For AlB2N3 (Cm), which pressure gives a band gap of 2.72 eV, within 0.01 eV? We answer this with calculations in VASP 6.6.1, using r2SCAN+rVV10. The choice of settings is limited to 0, 1.5, 3 and 4.5 GPa, and no further values can be calculated.

The first run, at 3 GPa, gives 2.69 eV. This is below the target. With only one result, the direction is not yet known, so a second run at 1.5 GPa is needed. It yields 2.66 eV. From the last two runs, a linear estimate places the target near 4.5 GPa. The run at 4.5 GPa, the nearest available, yields 2.72 eV. The value lies inside the tolerance, so the search finishes with three runs.